The question here is at which biaxial strain in the (001) plane the density of Sr2Sb2S3O2 (C2/m) reaches 4.28 g/cm³, within 0.02 g/cm³. We answer it with BEEF-vdW calculations in VASP. Only a fixed set of settings is available for runs, namely -2.4, -1.2, 0, +1.2 and +2.4 %.

Starting at 0 %, we get 4.42 g/cm³.

Given that stretching a crystal usually lowers its density, and with the last value too high, the search moves on to +2.4 %. That run gives 4.27 g/cm³. That lands within the tolerance, so we are done after two runs.